How we picked a crystal by its mean nearest-neighbour distance from crystals of four elements

Here the task was to find, among 12 crystals of four elements, a crystal with a mean nearest-neighbour distance of 2.28 Å (tolerance 0.02 Å). We worked through them one by one with MACE-MPA-0 calculations in MACE 0.3.16. For every candidate the mean atomic mass was on hand from the start, listed in the table below.

```json
[
  {"candidate": "Ta2Bi3N3O4", "structure": "I-4m2", "mean atomic mass (u)": 91.24},
  {"candidate": "LaMgScO4", "structure": "P4/nmm", "mean atomic mass (u)": 38.88},
  {"candidate": "ScAlTeC", "structure": "R3m", "mean atomic mass (u)": 52.89},
  {"candidate": "TiNbCo9W", "structure": "P4mm", "mean atomic mass (u)": 71.25},
  {"candidate": "KLaTi2O6", "structure": "I-42m", "mean atomic mass (u)": 36.97},
  {"candidate": "Sc2GaAuGe2", "structure": "Pmm2", "mean atomic mass (u)": 83.64},
  {"candidate": "ZnCd2NiSe4", "structure": "Pm", "mean atomic mass (u)": 83.10},
  {"candidate": "La2HfSe2N2", "structure": "P-6m2", "mean atomic mass (u)": 91.75},
  {"candidate": "Mg2SiGeN4", "structure": "Pc", "mean atomic mass (u)": 25.67},
  {"candidate": "Al2In2AsP3", "structure": "Pmm2", "mean atomic mass (u)": 56.43},
  {"candidate": "RbNaTa4O12", "structure": "F-43m", "mean atomic mass (u)": 56.90},
  {"candidate": "Co3PtSiS2", "structure": "R-3m", "mean atomic mass (u)": 66.30}
]
```

Earlier work on crystals of four elements had shown that a higher mean atomic mass mostly meant a larger mean nearest-neighbour distance, so we chose accordingly. First up was ZnCd2NiSe4. Its mean nearest-neighbour distance was 2.48 Å. That was too high, so the next crystal had a lower mean atomic mass. It was Co3PtSiS2, with 66.30 u, and it gave 2.28 Å. That result met the target, and we were done after two runs.